I looked for the share of Mg replaced by Cu that brings the lattice parameter a of MgO (rock salt) to 4.193 Å, within 0.003 Å, using PBEsol in SIESTA and trying one setting after another. The settings open to us are 0, 25, 50, 75 and 100 %, and no other values can be run.

At 25 %, the first calculation came out at 4.218 Å.
Since the result was too high and one point alone gives no direction, I added a run at 50 %, which came out at 4.204 Å.
A linear estimate from the last two runs gives roughly 70 %, and since 75 % is the nearest available setting, I ran that and obtained 4.191 Å.
Since this lies within the tolerance, the search was complete after three runs.